Tuning the density of K2TeBrF6 (Fm-3m) by pressure

At which pressure does K2TeBrF6 (Fm-3m) have a density of 3.10 g/cm³, within 0.02 g/cm³? We answer this question with PBEsol calculations in Quantum ESPRESSO 7.5. We can only run the calculations at 0, 1, 2, 3 and 4 GPa.

The first run, at 3 GPa, gives 3.21 g/cm³. So far the result is too high. We know that pressure raises the density. This points to 1 GPa, which yields 2.99 g/cm³. We fit a straight line to the last two runs and find the target at roughly 2.0 GPa. Running at 2 GPa, the nearest available setting, gives 3.11 g/cm³. This meets the target of 3.10 g/cm³ within the tolerance, and the search finishes after three runs.